We seek a crystal with a maximum gap near the Fermi level of 2.20 eV, within 0.09 eV, among 13 point defects in crystals that contain barium. Each candidate is calculated in turn with PBEsol, using Quantum ESPRESSO. The starting point is the distance to the site's neighbours of each candidate, taken from earlier calculations. The table lists them.

| candidate | crystal structure | defect | mean distance to neighbours (Å) |
|---|---|---|---|
| Ba2TiSnO6 | P4mm | 8.33% F | 2.215 |
| Ba2ZrPbO6 | I4/m | 16.7% N | 2.160 |
| BaZnAsF | P4/nmm | 25% O | 2.479 |
| Ba2TaBiO6 | R-3 | Pb-doped, cell of 40 atoms | 2.329 |
| BaSrZr2O6 | Imm2 | 16.7% Cl | 2.607 |
| Ba2ZrTiO6 | P4mm | F-doped, cell of 40 atoms | 2.239 |
| BaSrTi2O6 | I4mm | 8.33% N | 2.012 |
| BaO2 | I4/mmm | Sr-doped, cell of 24 atoms | 2.672 |
| BaIF | P4/nmm | S-doped, cell of 24 atoms | 2.911 |
| BaSr3F8 | R-3m | Na-doped, cell of 36 atoms | 2.548 |
| Ba3Zr2O7 | I4/mmm | 7.14% Cl | 2.522 |
| BaTiO3 | R3m | Sb-doped, cell of 35 atoms | 2.003 |
| BaH2 | Pnma | La-doped, cell of 24 atoms | 2.484 |

In point defects in crystals that contain barium, the maximum gap near the Fermi level has mostly increased with the distance to the site's neighbours in earlier results. The search relies on this tendency when choosing candidates.

The calculation begins with BaZnAsF with 25% O and yields 0.48 eV. The value falls short of the target, so the search moves to a larger distance to the site's neighbours. The next candidate, Sr-doped BaO2, has 2.672 Å. It yields 2.14 eV. This is the crystal that was looked for. No further candidate needs to be examined.